## Control of the density of Pt5Mo (Cm) by the biaxial strain in the (001) plane

For Pt5Mo (Cm), we search for the biaxial strain in the (001) plane that gives a density of 18.57 g/cm³, within 0.02 g/cm³, using MACE-MPA-0 as implemented in MACE. We compute this quantity only at 0, +1, +2 and +3 %.

The search begins at 0 %, which yields 18.96 g/cm³. The value so far is too high. Since stretching a crystal usually lowers its density, the next run uses +1 %, which gives 18.82 g/cm³.

A linear estimate from the last two runs puts the target near +2.8 %, so we run at +3 %, the closest available setting, and obtain 18.57 g/cm³. This result lies within the tolerance, and the search ends.